Among 10 crystals that contain silicon, one with a formation energy of -0.45 eV/atom within 0.03 eV/atom is sought. Candidates are calculated one after another using r2SCAN in GPAW 26.7.0. The table below lists the volume per atom of each candidate, taken from earlier calculations.

| candidate | structure | volume per atom (Å³) |
|---|---|---|
| K2SiF6 | Fm-3m | 14.29 |
| HfMo2Si6 | C222 | 14.24 |
| W3MoSi7Ge | Pmm2 | 13.67 |
| Si3Ge5Sn2 | Imm2 | 24.02 |
| Ga2SiSe | I-42d | 23.32 |
| SiSn | zinc blende | 27.20 |
| SiGe | wurtzite | 21.43 |
| SiGe8Sn3 | P31m | 25.47 |
| TiTaSi4 | F222 | 14.26 |
| SiPb2 | Imm2 | 33.35 |

Earlier results for crystals that contain silicon show that those with a larger volume per atom mostly have a higher formation energy. This trend guides the choice of candidates. The initial calculation, for SiGe8Sn3, yields 0.08 eV/atom. As the result exceeds the target, the next candidate has a smaller volume per atom. This is SiGe, at 21.43 Å³, which gives 0.04 eV/atom. This is too high, so a crystal with a smaller volume per atom is taken next: K2SiF6, whose volume per atom is 14.29 Å³. It gives -3.37 eV/atom. The search ended without a match. The results so far and the rule that guided the search place the wanted crystal at a volume per atom between 14.29 Å³ and 21.43 Å³, but none of the untried candidates lies in that range. The closest result was that of SiGe, at 0.04 eV/atom.